We want the mean nearest-neighbour distance of AlNi (CsCl type) to be 2.4516 Å, within 0.0005 Å. The question is which biaxial strain in the (001) plane gives this. Calculations with EAM in LAMMPS answer it. Only the following settings can be computed: -1.5, -0.75, 0, +0.75 and +1.5 %.

First, a run at +0.75 %. This gives 2.4564 Å. The value so far is too high. We know that stretching a crystal usually moves its atoms apart. So the next setting is −0.75 %, on the side this points to. It gives 2.4502 Å. The results at −0.75 % and +0.75 % lie on either side of the target. We try 0 %, which lies between them. The result is 2.4526 Å. The answer is that no available setting works. The target 2.4516 Å lies between the results of the neighbours −0.75 % and 0 %, and both are outside the tolerance. The closest is 0 %, giving 2.4526 Å. A straight line through the two results reaches the target near −0.31 %.